Screening crystals that contain sulfur for a target minimum direct gap

The question is which of 13 crystals that contain sulfur reaches a minimum direct gap of 3.07 eV, within 0.10 eV. Candidates are calculated one after another using HSE06 in VASP. Before these runs, all structures were relaxed using PBE. Each candidate is listed with its mean atomic mass, which is already known.

| candidate | structure | mean atomic mass (u) |
|---|---|---|
| Zn2SeS | P3m1 | 60.45 |
| SiGeS4 | I-4 | 38.16 |
| Zn2Cd2SeS3 | Pm | 66.34 |
| Ge5Te4S | I4/mmm | 90.56 |
| AlCuS2 | I-42d | 38.66 |
| PdS | P4_2/mmc | 69.24 |
| ZrSO | half-Heusler | 46.43 |
| Cs2Al2SO3 | R-3m | 49.98 |
| NaMn2InS4 | I-42m | 46.99 |
| Bi2SO2 | I4/mmm | 96.40 |
| SnSO | P2_13 | 55.59 |
| ScAgTeS | P1 | 78.12 |
| Zn5Cd2Te6S | R3m | 96.38 |

Among crystals that contain sulfur, a higher mean atomic mass has mostly gone with a smaller minimum direct gap in earlier results, so that guides which candidate to try.

1. The search begins with Bi2SO2, whose minimum direct gap is 2.27 eV.
2. That is below the target, so the next candidate should have a lower mean atomic mass: ScAgTeS, whose mean atomic mass is 78.12 u. It gives 2.04 eV.
3. ScAgTeS breaks the rule of thumb: its result lies further from the target. The mean atomic mass does not settle everything, and the search continues. Since the value is too low, Zn2SeS is tried next for its lower mean atomic mass of 60.45 u. It gives 2.53 eV.
4. Following a straight line through the last two results, a mean atomic mass of about 40.98 u should fit. AlCuS2, with 38.66 u, is the nearest remaining and gives 3.00 eV.

Done. AlCuS2 gives 3.00 eV, within range of 3.07 eV, after four runs.